The biaxial strain in the (0001) plane at which the density of NiPd (R-3m) reaches 10.45 g/cm³, within 0.02 g/cm³, was determined by calculations with PBE in the unnamed code. Runs can only be carried out at the following settings: -1.5, -0.75, 0, +0.75 and +1.5 %.

The search was started at +1.5 %, where 10.07 g/cm³ was obtained. It is known that stretching a crystal usually lowers its density. With the current value too low, the search was therefore moved to 0 %, where 10.26 g/cm³ was found.

From a straight line through the last two runs, the target is expected at about -1.50 %. The closest available setting is -1.5 %, and it gave 10.46 g/cm³. The tolerance is met by this value, so the search was concluded.